Tuning the density of states near the Fermi level of CoCuPt (P3m1) by varying the biaxial strain in the (0001) plane

The task is to find the biaxial strain in the (0001) plane at which CoCuPt (P3m1) has a density of states near the Fermi level of 0.893 states/eV per atom, within 0.004 states/eV per atom. For this, calculations are made with PBEsol in SIESTA. For this question, the settings at which runs can be carried out are -1.6, -0.8, 0, +0.8 and +1.6 %, and no others.

The search is started at 0 %, where 0.926 states/eV per atom is obtained.

Here the result lies too high. To find out which way to go, a second run is needed, and it is made at -1.6 %. A value of 0.881 states/eV per atom is obtained.

A linear estimate from the last two runs puts the target at about -1.17 %. Since the nearest setting that can be used is -0.8 %, the next run is made there. It gives 0.903 states/eV per atom.

The search ends here without success. Between -1.6 % and -0.8 % there is no further setting, and the target of 0.893 states/eV per atom is passed somewhere between their results, yet both lie outside the tolerance. -0.8 % gives the nearest value, 0.903 states/eV per atom. Interpolating linearly, about -1.16 % would be needed.